The aim was to find the share of Cd replaced by Hg for which Cd8Te6SeS (Pmm2) has a band gap of 0.926 eV, to a tolerance of 0.080 eV. Calculations were carried out with mBJ in VASP. Prior to these calculations, all structures were relaxed with r2SCAN. Runs are available at 0, 37.5, 50, 75 and 100 % and at no other settings.

An initial calculation at 75 % returned 0.291 eV.

With the value too low and only one run available, the direction was uncertain, so a second calculation was carried out at 37.5 %. It gave 0.914 eV.

The result is within the tolerance, and no further runs were needed. In total the search took two runs.